Which of 10 crystals that contain calcium has a Debye temperature of 540 K, within 10 K? To answer this, the Debye temperature is calculated with PBE in GPAW 26.7.0 for one candidate after another. Below is a table of the candidates and their known mean atomic mass.

| candidate | structure | mean atomic mass (u) |
|---|---|---|
| Ca2Si | antifluorite | 36.1 |
| BaCaHf2O6 | Pmm2 | 63.0 |
| SrCaSn2O6 | Fm-3m | 46.1 |
| Ca3CO | Pm-3m | 29.6 |
| CaTl | CsCl type | 122.2 |
| CaPt2 | cubic Laves | 143.4 |
| BaCaSn2O6 | Fm-3m | 51.1 |
| CaPd2 | cubic Laves | 84.3 |
| CaTi2PbO6 | Pmm2 | 43.9 |
| CaMoO3 | cubic perovskite | 36.8 |

For crystals that contain calcium, earlier results indicate that the Debye temperature is mostly lower where the mean atomic mass is higher. The choice of candidates follows this trend.

First, CaTi2PbO6 is calculated, giving 379 K. This is too low, so the next candidate has a lower mean atomic mass: Ca3CO, whose mean atomic mass is 29.6 u. It gives 541 K. With this result, the search for a crystal near 540 K is complete.